Here it is shown how the biaxial strain in the (100) plane can be found at which the minimum direct gap of SbSBr (Pnma) equals 3.149 eV to within 0.008 eV. Each run is a calculation with PBE0@PBE in GPAW 26.7.0. A different method, PBE+D3(BJ), had been used to relax the crystal structures before these calculations were made. Calculations can be run only at the following settings: -1.2, 0, +1.2 and +2.4 %.

At 0 %, the first run gives 3.214 eV. This value is too high. From a single run it cannot be told in which direction to go, so a second run is made at +1.2 %. It gives 3.163 eV. The target has not yet been reached, although the last step went the right way. A run further on, at +2.4 %, gives 3.125 eV. The target of 3.149 eV lies between the results for the neighbouring settings +1.2 % and +2.4 %, but neither result is within the tolerance. No setting meets the target. The closest is +1.2 %, with 3.163 eV. A straight line between the two results reaches the target at about +1.6 %.